### Solving for the biaxial strain in the (0001) plane at which YbMg2Bi2 (P-3m1) reaches a target mean nearest-neighbour distance

We seek the biaxial strain in the (0001) plane at which YbMg2Bi2 (P-3m1) has a mean nearest-neighbour distance of 2.993 Å, within 0.003 Å. The calculations use SevenNet-0 in SevenNet 0.13.0. We can run the calculation at -2.4, -1.2, 0, +1.2 and +2.4 %, and at no other setting.

First run: at 0 %, the value is 3.025 Å.

The value so far is too high. We know that stretching a crystal usually moves its atoms apart. The next setting is therefore -2.4 %. It gives 2.992 Å.

This is close enough. The search is complete after two runs.

For exactly 2.993 Å, interpolation gives a setting of about -2.33 %.